### Dependence of the transverse strain of AlInCdO4 (R3m) on strain along [0001] under uniaxial stress

A series of PET-OMAD-S calculations with UPET 0.3.1 was used to identify the strain along [0001] under uniaxial stress at which the transverse strain of AlInCdO4 (R3m) comes to -0.7 %, within 0.1 %. Calculations are available only at the following settings: -2, -1, +1 and +2 %.

The search started at -1 % with a result of 0.4 %.
Because a crystal that is stretched in one direction usually shrinks across it, a value that is too high indicates on which side the target lies. The next run was therefore made at +1 % and yielded -0.4 %.
From a linear estimate based on the last two runs, the target should be reached near +1.7 %. The run at +2 %, the nearest available setting, gives -0.7 %.
This lies within the tolerance of the target value, and the search therefore stops here.